### Finding the pressure for a set change in volume per atom in Mg2Zn3O5 (R3m)

The task is to find the pressure that brings the change in volume per atom of Mg2Zn3O5 (R3m) to −1.445 %, within 0.200 %. Each run uses vdW-DF2 in SIESTA. Only the settings 2, 4, 6 and 8 GPa are available for this search.

A first run at 6 GPa returns −4.457 %. This is below the target. One run does not show which way to move, so a second run follows at 4 GPa. It gives −2.950 %. By a linear estimate from the last two runs, the target lies at about 2.0 GPa. At the nearest setting, 2 GPa, the result is −1.502 %. With this result inside the tolerance, the search concludes after three runs.